# Tuning the maximum zone-centre phonon frequency without LO shift of ScPO4 (I-4) through the biaxial strain in the (001) plane

To find the biaxial strain in the (001) plane for which the maximum zone-centre phonon frequency without LO shift of ScPO4 (I-4) equals 1049.9 cm⁻¹ within 0.9 cm⁻¹, we run a series of PBE calculations in the unnamed plane-wave code. Runs are only possible at the following settings: 0, +0.8, +1.6 and +2.4 %.

The first run, at 0 %, gives 1060.5 cm⁻¹. With the first run already at an end of the range and its value too high, there was just one direction left to go. Moving that way to +1.6 % gave 1052.2 cm⁻¹.

A straight line through the last two runs reaches the target at about +2.04 %. The nearest available setting is +2.4 %, which gives 1047.8 cm⁻¹. The search ends without a setting that meets the tolerance. The target of 1049.9 cm⁻¹ lies between the results for +1.6 % and +2.4 %, two neighbouring settings, but neither is close enough. The nearer of the two is +2.4 %, with 1047.8 cm⁻¹, and a straight line between the two results reaches the target at about +2.02 %.